Selection of a crystal with a target estimated Vickers hardness from crystals that contain indium

Among 11 crystals that contain indium, the one with an estimated Vickers hardness of 4.5 GPa, within 0.1 GPa, is sought. The estimated Vickers hardness is calculated with PET-OMAD-S in UPET for one candidate at a time.

Earlier calculations provide the formation energy for each candidate. These values are collected below.

```
candidate           formation energy (eV/atom)
Al3Ga3InSb7 (Cm)                        -0.109
GaIn3Sb3P (Pmm2)                        -0.091
Al5InAsP5 (R3)                          -0.478
AlGa2InAs4 (P-42m)                      -0.297
Al2GaIn2SbAs4 (Cm)                      -0.247
AlGaIn4P6 (P3m1)                        -0.267
Al3In3AsP5 (Cm)                         -0.355
AlGa4In3N8 (Pm)                         -0.436
Ga3InSb4 (Pmm2)                         -0.104
In4AsP3 (P-43m)                         -0.199
Al3In2As5 (R3m)                         -0.316
```

Candidates are selected using a trend found in earlier results for crystals that contain indium: those with a higher formation energy mostly have a lower estimated Vickers hardness.

A first calculation is made for Al5InAsP5, yielding 5.7 GPa. The last result exceeds the target. A candidate with a higher formation energy is therefore calculated: AlGa4In3N8 (-0.436 eV/atom), which yields 11.4 GPa. The calculation of AlGa4In3N8 does not follow the rule of thumb, as the result moved away from the target. Other factors besides the formation energy are thus involved, and the search continues. A higher formation energy is sought in the next candidate because the last result lies above the target. This leads to GaIn3Sb3P, with -0.091 eV/atom, which gives 3.4 GPa. From the last two results, a linear estimate points to a formation energy of roughly -0.138 eV/atom. Among those left, Al3Ga3InSb7 is closest with -0.109 eV/atom. It returns 3.9 GPa. The last result falls short of the target. A candidate with a lower formation energy is therefore calculated: In4AsP3 (-0.199 eV/atom), which yields 4.5 GPa. The search ends here, since this crystal reaches the target of 4.5 GPa within the tolerance after five runs.